**Searching among crystals of three elements for a prescribed shear modulus**

This section follows a search among 11 crystals of three elements for a shear modulus of 100 GPa, within 4 GPa, in which the candidates are calculated one at a time with WC in SIESTA 5.4.2.

The table below gives the mean nearest-neighbour distance of every candidate, taken from earlier calculations.

| candidate | structure | mean nearest-neighbour distance (Å) |
|---|---|---|
| MgGeAs2 | I-42d | 2.5054 |
| Tl2BrCl | R-3m | 3.2014 |
| Y2Be3As4 | P-6m2 | 2.3281 |
| ScAlO3 | R-3 | 1.9254 |
| Zr2N2O | I4/mmm | 2.0386 |
| BaSnO3 | cubic perovskite | 2.2500 |
| KNbO3 | R3m | 2.0901 |
| In2HgTe4 | I-42m | 2.8342 |
| Mg3ZnO4 | R-3m | 2.1160 |
| NaAuCl2 | P4/mmm | 2.7342 |
| CuAgI2 | P-4m2 | 2.6371 |

Earlier results for crystals of three elements show that those with a larger mean nearest-neighbour distance mostly have a lower shear modulus. This guides the choice among the candidates.

A first calculation, for In2HgTe4, gives 15 GPa. This is too low, so a crystal with a smaller mean nearest-neighbour distance comes next: Zr2N2O, whose mean nearest-neighbour distance is 2.0386 Å. It gives 36 GPa. Being too low, this points towards a smaller mean nearest-neighbour distance. The candidate ScAlO3, with a mean nearest-neighbour distance of 1.9254 Å, gives 100 GPa. This meets the target 100 GPa within the tolerance, and the search among the crystals concludes after three runs.